WMoO6 (single layer): band gap against strain along a shortest lattice vector under uniaxial stress

Search over strain along a shortest lattice vector under uniaxial stress for WMoO6 (single layer). Goal: band gap = 2.728 eV within 0.020 eV. Runs: HSE06@PBE, GPAW. Before the runs, all structures had been relaxed with PBE. Runs are available only at -2.4, -1.2, 0, +1.2 and +2.4 %.

Initial setting −2.4 %, result 3.101 eV. Result of the first run is above the target. That run already sat at the limit of the range, so the search can only move one way. 0 % gives 2.853 eV. A line through the last two results gives about +1.2 %. Nearest setting is +1.2 %, result 2.733 eV. The result is close enough to 2.728 eV. Search ends.